Matching a set surface energy within films with (11-20) faces

Which of these 11 films with (11-20) faces has a surface energy of 1.150 J/m², within 0.060 J/m²? We find out by calculating one candidate after another with r2SCAN in VASP 6.6.1.

Here is the mean nearest-neighbour distance of each candidate, known from earlier calculations:

| candidate | crystal structure | film | mean nearest-neighbour distance (Å) |
|---|---|---|---|
| CaIn2(11-20) | P6_3/mmc | 9.7 Å | 3.059 |
| CoPtO2(11-20) | R-3m | 4.2 Å | 1.883 |
| LuF3(11-20) | P-3m1 | 7.7 Å | 2.144 |
| CuRhO2(11-20) | R-3m | 6.1 Å | 1.865 |
| AlP(11-20) | NiAs type | 5.4 Å | 2.379 |
| ZnHgSe2(11-20) | R3m | 8.3 Å | 2.468 |
| HfMoN2(11-20) | P-6m2 | 3.6 Å | 2.030 |
| ScBC(11-20) | P6_3/mmc | 7.3 Å | 1.903 |
| GaHgSbTe(11-20) | R3m | 6.6 Å | 2.661 |
| CdPbTeSe(11-20) | R3m | 4.3 Å | 2.700 |
| GaAgO2(11-20) | R-3m | 9.0 Å | 1.961 |

The choice is guided by earlier results for films with (11-20) faces, in which a larger mean nearest-neighbour distance mostly meant a lower surface energy.

The first crystal calculated is CdPbTeSe(11-20). Result: 0.167 J/m². Too low. So next a crystal with a smaller mean nearest-neighbour distance: LuF3(11-20), whose mean nearest-neighbour distance is 2.144 Å. It gives 0.579 J/m². The result is below the target, so we move to a smaller mean nearest-neighbour distance. CuRhO2(11-20) has 1.865 Å and gives 1.479 J/m². A linear estimate puts the required mean nearest-neighbour distance at about 1.967 Å. Among the remaining crystals GaAgO2(11-20), at 1.961 Å, is nearest. Its result is 1.110 J/m². So this is the crystal we were looking for.